For Si3Ge (P-4m2), we look for the biaxial strain in the (001) plane that gives an elastic constant C33 of 146 GPa, to within 1 GPa. Each run is a PBEsol calculation in Quantum ESPRESSO 7.5. We can carry out runs at -2.4, -1.6, -0.8 and 0 % and at no other settings.

The search opens with a run at -1.6 %, which gives 162 GPa. This is too high, and a single run does not tell us which way to go. A second run at -0.8 % gives 154 GPa.

The last two points, joined by a straight line, reach the target at about 0.00 %. At 0 %, the nearest setting, the result is 146 GPa. This result lies within the tolerance, which completes the search.